We are given 11 films with (100) faces that contain nickel and wish to find one whose surface energy lies within 0.04 J/m² of 1.60 J/m². The surface energy is computed for a single candidate at a time, with PET-MAD-S 1.6 in UPET.

Earlier calculations have provided the mean nearest-neighbour distance for every candidate. These are collected in the following table.

```
candidate	crystal structure	film	mean nearest-neighbour distance (Å)
NiGe(100)	Pnma	10.6 Å	2.341
NiCu5(100)	C2/m	4.1 Å	2.437
TiNiSi2(100)	Pmn2_1	3.8 Å	2.334
FeNiB2(100)	Pmn2_1	7.7 Å	1.923
LuNi2B2C(100)	I4/mmm	3.4 Å	1.789
Co2NiSi6(100)	Immm	7.5 Å	2.284
NbNi2Ge(100)	Pmmn	6.0 Å	2.428
Sc2InNi2(100)	P4/mbm	3.5 Å	2.467
NiPtGe2(100)	Pmn2_1	5.4 Å	2.379
NiPtGe(100)	Pmmn	9.8 Å	2.350
YNi2B2C(100)	I4/mmm	5.3 Å	1.830
```

For films with (100) faces that contain nickel, earlier results indicate that the surface energy is mostly lower where the mean nearest-neighbour distance is larger. We let this steer the search. We begin with NiCu5(100), and its surface energy is found to be 1.73 J/m². The result is above the target. The next candidate should have a larger mean nearest-neighbour distance, and Sc2InNi2(100), at 2.467 Å, gives 1.61 J/m². That matches the target of 1.60 J/m², so this crystal is the one sought.